Calculations with rSCAN in VASP are used to find which of 10 crystals of space group R3m that contain tellurium reaches a band gap of 0.142 eV, within 0.020 eV. We go through the candidates one by one. These results rest on structures relaxed with rev-vdW-DF2, which is another method than the one used here. The mean atomic mass is already known for every candidate. It is listed below.

```
candidate    mean atomic mass (u)
GeBi2Te4                   143.00
GeSb2Te2Se2                104.18
Ge2Bi2Te5                  133.47
In2GeSnTe5                 117.66
GeBiSbTe4                  130.54
Sc2GeSnTe5                 102.14
GeSb2Te2S2                  90.78
ScGeSbTe4                  107.11
BiSbTe2Se                  132.98
Ge2BiSbTe5                 123.78
```

In earlier results for crystals of space group R3m that contain tellurium, crystals with a higher mean atomic mass mostly show a larger band gap. The choice of candidate follows this trend. We start the search with BiSbTe2Se and obtain 0.507 eV. Too high. To bring the value down, we move to a lower mean atomic mass. The next candidate is Sc2GeSnTe5 with 102.14 u, and it gives 0.000 eV. A straight line through the last two results puts the target at a mean atomic mass of about 110.78 u. Of the crystals left, ScGeSbTe4 comes nearest, with 107.11 u. It gives 0.155 eV. This crystal meets the target of 0.142 eV. The search took three runs.